Selection of a crystal by phonon-limited resistivity at 300 K from crystals of two elements

Among 15 crystals of two elements, we search for one with a phonon-limited resistivity at 300 K of 33.97 μΩ cm, within 0.60 μΩ cm. Candidates are calculated one at a time with PBEsol in the unnamed plane-wave code.

The Fermi velocity of each candidate is known from earlier calculations:

| candidate | mean Fermi velocity (×10⁵ m/s) |
|---|---|
| Cu3Ag (Cmmm) | 9.837 |
| LaCu2 (P6/mmm) | 5.452 |
| PtRu3 (P-6m2) | 5.002 |
| AgRh (P3m1) | 3.387 |
| CuPt (WC type) | 7.246 |
| Mg2Cd (antifluorite) | 9.425 |
| NiIr (R-3m) | 3.465 |
| TaV (CsCl type) | 4.305 |
| TiNi (Cmcm) | 2.119 |
| TaMo3 (Cmmm) | 7.157 |
| AuPt3 (I4/mmm) | 3.194 |
| CuPt (Pmmn) | 3.678 |
| V2W (I4/mmm) | 4.313 |
| IrSn (NiAs type) | 8.043 |
| Ga2Au (antifluorite) | 11.171 |

For crystals of two elements, earlier results show that a higher Fermi velocity mostly goes with a lower phonon-limited resistivity at 300 K, and the choice of candidates follows this.

1. We start with Cu3Ag, which gives 2.25 μΩ cm.
2. The value is below the target. A candidate with a lower Fermi velocity, TiNi at 2.119 ×10⁵ m/s, gives 33.59 μΩ cm.

This is within tolerance of the target, 33.97 μΩ cm, so this crystal is the one sought. The search took two runs.